Target density among crystals that contain bismuth

Which of 14 crystals that contain bismuth has a density of 5.795 g/cm³, within 0.200 g/cm³? Candidates are calculated one at a time with PBEsol in VASP 6.6.1. The candidates and their known mean atomic masses are listed below.

```
candidate             mean atomic mass (u)
LaCeAu2Bi2Sb2 (Pmm2)                   167
BiSb3 (R3m)                            144
AlBiO3 (Imma)                           57
KLaBi (Imm2)                           129
LaAl2BiO6 (Imm2)                        50
CeAuBiSb (Pmm2)                        167
TaBi2PO8 (P2/c)                         63
GdYPt2Bi2 (R3m)                        176
BaBiAsO6 (P312)                         57
Na2NbAg4BiTe8 (Amm2)                   113
WBi2O6 (Cmce)                           78
Ca2TiBiO6 (Fm-3m)                       43
SrBiIO2 (Cmcm)                          91
CsMo2BiO8 (P-3m1)                       55
```

We rely on a trend found in earlier results for crystals that contain bismuth. A higher mean atomic mass there mostly comes with a higher density. This trend informs which candidate to try.

The search starts with Na2NbAg4BiTe8, which gives 5.502 g/cm³.

This result is too low, so the next candidate should have a higher mean atomic mass. It is KLaBi, with a mean atomic mass of 129 u, and gives 5.889 g/cm³.

This crystal is the one that was sought. Its value matches the target of 5.795 g/cm³ within the tolerance.